Using r2SCAN in GPAW, we look for the biaxial strain in the (001) plane that brings the mean nearest-neighbour distance of Al2InAs2N (I-4m2) to 2.2764 Å, within 0.0010 Å. You may choose only among -1, 0, +1 and +2 %, since no other settings can be run.

We start at 0 %. This gives 2.2597 Å. We know that stretching a crystal usually moves its atoms apart. With the current value too low, this points to +1 % as the next setting, which gives 2.2677 Å. If we draw a straight line through the last two results, it meets the target at roughly +2.1 %. We use the closest setting, +2 %, and obtain 2.2763 Å. With this result close enough to 2.2764 Å, the search ends after three runs.

All runs described so far are summarised below, in the order in which they were performed.

| strain (%) | mean nearest-neighbour distance (Å) |
|---|---|
| 0 | 2.2597 |
| 1 | 2.2677 |
| 2 | 2.2763 |